I looked for one of 14 crystals of space group I-4m2 that contain nitrogen with a volume per atom of 15.41 Å³ within 0.20 Å³, calculating the candidates one by one with LDA in VASP. The table below lists each candidate together with its mean atomic mass, known beforehand.

```
candidate  mean atomic mass (u)
Al2InAsN2                 45.29
Hf2Ti2CN                  79.79
AlB2PN2                   17.93
Ga2InN3                   49.38
AlGa2N3                   34.74
YSc2AlN4                  32.73
Ti4CN                     36.25
Al2GaAsN2                 37.77
HfSeSN2                   63.51
GaB2PN2                   25.06
AlIn6N7                   58.14
Cu2IN                     67.00
TiNbCN                    41.70
TiTaPN                    68.45
```

I chose candidates with one trend in mind: in earlier results for crystals of space group I-4m2 that contain nitrogen, those with a higher mean atomic mass tend to have a larger volume per atom.

I started with Cu2IN, which came out at 18.72 Å³. Since the result is above the target, I picked Al2InAsN2, whose mean atomic mass is lower, at 45.29 u. It came out at 15.29 Å³. With 15.29 Å³, Al2InAsN2 is within range of 15.41 Å³, which ended the search after two runs.